The band gap of Ga3AlAs4 (P3m1) was to be brought to 1.40 eV, within 0.02 eV, by choice of the strain along [0001] under uniaxial stress. The runs used G0W0@PBE in VASP 6.6.1. These calculations used structures relaxed previously with r2SCAN. Only the settings 0, +1.2, +2.4 and +3.6 % were available for the runs.

The first run, at +1.2 %, gave 1.35 eV. The value was too low. With only one run, the direction was unknown, so a second run followed at 0 %, giving 1.41 eV.

With this the target was reached within the tolerance. The search took two runs in total. Interpolating between the runs gave about +0.20 % for exactly 1.40 eV.